We looked among 14 crystals of space group P6_3mc for one whose band gap came to 0.877 eV, within 0.200 eV, calculating one candidate after another with LDA in VASP 6.6.1. The calculations started from structures that had already been relaxed with r2SCAN. The mean atomic mass was already known for every candidate, as the table below lists.

```
candidate  mean atomic mass (u)
CaInAsO                      61
TiSiC2                       25
HfSiO4                       45
Ga3InN4                      48
Zn4S3O                       47
Ca2SiO4                      25
SiGeO4                       27
SnC                          65
CaAlAsO                      39
WMo3N4                       66
ZnPbSeS                      96
ZnS                          49
TiSiO4                       23
CaGaAsO                      50
```

For crystals of space group P6_3mc, earlier results suggested that a higher mean atomic mass usually meant a smaller band gap, so the search followed that lead.

HfSiO4 was calculated first. Its band gap came to 4.707 eV.

Since the value was above the target, ZnPbSeS was tried next, with a higher mean atomic mass of 96 u. The result was 0.534 eV.

The result fell short, so a crystal with a lower mean atomic mass came next. WMo3N4, at 66 u, gave 0.000 eV.

The value for WMo3N4 ended up further from the target, so the mean atomic mass evidently did not settle everything. The search proceeded. With the result too low, the next pick was CaGaAsO, whose mean atomic mass was lower at 50 u. It gave 1.498 eV.

According to a linear estimate, the target corresponded to a mean atomic mass of about 57 u. The best match left was CaInAsO, at 61 u, giving 0.696 eV.

The search stopped at CaInAsO, whose value of 0.696 eV met the target. It had taken five runs.